# Finding a crystal with a given density among crystals that contain tantalum

Goal: a density of 6.73 g/cm³, within 0.40 g/cm³. Candidates: 10 crystals that contain tantalum. Method: PBE+D3(BJ) in the unnamed plane-wave code, one candidate per run.

Each candidate's mean atomic mass is known in advance. It is given below.

| candidate | structure | mean atomic mass (u) |
|---|---|---|
| TaN | rock salt | 97.48 |
| TaO2 | CdI2 type | 70.98 |
| Ta2N | P-3m1 | 125.30 |
| Ta2C | P4/nmm | 124.64 |
| Ta3N4 | P-3m1 | 85.55 |
| KTaO3 | cubic perovskite | 53.61 |
| TaRu | P4/mmm | 141.01 |
| TaCuF3 | cubic perovskite | 60.30 |
| Ta4S4Br | P-3m1 | 103.55 |
| TaN | wurtzite | 97.48 |

Earlier results for crystals that contain tantalum help here. In these, the density is mostly higher when the mean atomic mass is higher. The calculation for TaO2 comes first. It gives a density of 9.33 g/cm³. The result is above the target. We pick a crystal with a lower mean atomic mass. This is KTaO3, at 53.61 u. It gives 6.93 g/cm³. So this is the crystal we wanted. It meets 6.73 g/cm³.